We determine the strain along [010] under uniaxial stress for which the mean nearest-neighbour distance of AlGa2N3 (Imm2) equals 1.927 Å within 0.001 Å, and we do so by running PET-OMat-S calculations in UPET 0.3.1. Our runs are limited to the settings -1, 0, +1 and +2 %.

The first run, at +2 %, gives 1.930 Å.

The current value is too high, and stretching a crystal usually moves its atoms apart. The next setting is therefore 0 %. It returns 1.923 Å.

The last two runs suggest, by a straight line, that the target lies at about +1.1 %. We therefore run at +1 %, the closest available choice, and get 1.927 Å.

This lies within the tolerance of the target, so the search ends after three runs.